Which of 11 crystals that contain aluminium has a band gap of 1.28 eV, within 0.06 eV? To find out, I calculated the band gap of the candidates one at a time with PBEsol in GPAW. Before these calculations, the structures were relaxed with r2SCAN. Each candidate's mean atomic mass, known in advance, is given below:

<table>
<tr><th>candidate</th><th>structure</th><th>mean atomic mass (u)</th></tr>
<tr><td>Al3As2P</td><td>Cm</td><td>43.63</td></tr>
<tr><td>Al2B3Sb5</td><td>C2</td><td>69.52</td></tr>
<tr><td>Al2GaInN4</td><td>P3m1</td><td>36.82</td></tr>
<tr><td>AlGa2P3</td><td>C2</td><td>43.23</td></tr>
<tr><td>Al2GaAsP2</td><td>Imm2</td><td>43.43</td></tr>
<tr><td>AlGa2In2P5</td><td>Imm2</td><td>55.09</td></tr>
<tr><td>AlCu</td><td>P4/mmm</td><td>45.26</td></tr>
<tr><td>AlGaW2B2</td><td>Amm2</td><td>81.00</td></tr>
<tr><td>Al2GaIn5Sb5P3</td><td>Pm</td><td>87.47</td></tr>
<tr><td>Ti2Al3PtRu4</td><td>R3m</td><td>77.60</td></tr>
<tr><td>Al2Ga3InAs6</td><td>Cm</td><td>68.96</td></tr>
</table>

Earlier results for crystals that contain aluminium show that those with a higher mean atomic mass mostly have a smaller band gap. I used this to guide the choice of candidates.

Starting with AlGaW2B2, I obtained a band gap of 0.00 eV. Since this falls short of the target, I turned to a crystal with a lower mean atomic mass, namely Al3As2P (43.63 u), and obtained 1.29 eV. The search can stop here, as this crystal matches the target value, 1.28 eV.